### Finding the pressure that gives SrCaSi (Pnma) a chosen density

At what pressure does the density of SrCaSi (Pnma) reach 2.858 g/cm³, within 0.030 g/cm³? Calculations with PBE in the unnamed code answer this. The choice of setting is limited to 0, 2, 4 and 8 GPa.

The first run, at 8 GPa, gives 3.365 g/cm³. Current value: too high. Because pressure raises the density, we move to 4 GPa. Result: 3.123 g/cm³. By a linear estimate, the target lies at about −0.4 GPa. The closest available setting is 0 GPa, and it gives 2.837 g/cm³. This is within the tolerance. The search ends.